## Which pressure gives GaAlP2 (P3m1) the maximum zone-centre phonon frequency without LO shift we want?

Using r2SCAN in VASP, I look for the pressure at which the maximum zone-centre phonon frequency without LO shift of GaAlP2 (P3m1) equals 466.11 cm⁻¹, within 2.00 cm⁻¹. You can choose among 0, 2, 4, 6 and 8 GPa, since these are the settings at which runs can be done.

The first calculation is at 8 GPa. It gives 494.76 cm⁻¹.

Because the first setting was already the last one available in its direction, a value that is too high leaves me with one side to search. I pick 4 GPa and obtain 475.77 cm⁻¹.

I fit a straight line to the last two runs and read off about 2.0 GPa. The run at 2 GPa, the nearest available setting, gives 464.85 cm⁻¹.

This is within the tolerance of the target, so I stop here after three runs.